For Zn2CdHgS4 (Cm), the biaxial strain in the (100) plane is varied until the minimum direct gap lies within 0.01 eV of 0.76 eV. The minimum direct gap at each setting is calculated with PBEsol in VASP. Runs are available only at -3, -2, -1 and 0 %.

Run 1 at 0 %: 0.80 eV. A run at one limit of the range gave a value that is too high. The search can only move inward from there. Next comes −1 %, with a result of 0.78 eV.

The last two results, joined by a straight line, point to about −2.0 %. We run the nearest available setting, −2 %, and obtain 0.75 eV. The result matches the target of 0.76 eV within the tolerance, so the search stops after three runs.